At which share of Na replaced by Li does the density of Na3Sb (P6_3/mmc) come to 2.81 g/cm³, within a tolerance of 0.01 g/cm³? To answer this, a series of PBEsol calculations was run in GPAW. Calculations are available only at 0, 33.3, 66.7, 83.3 and 100 %, so the answer can be given only in terms of these settings.

The first setting tried is 83.3 %, which gives 2.98 g/cm³. With the value too high and only one point available, it is unclear which way the setting should move, so a further run is made at 100 %, where the result is 3.05 g/cm³. A linear estimate from the two latest runs gives about 43 % for the target, and the nearest available setting, 33.3 %, produces 2.81 g/cm³. With this value inside the tolerance, the search is complete, having taken three runs in total.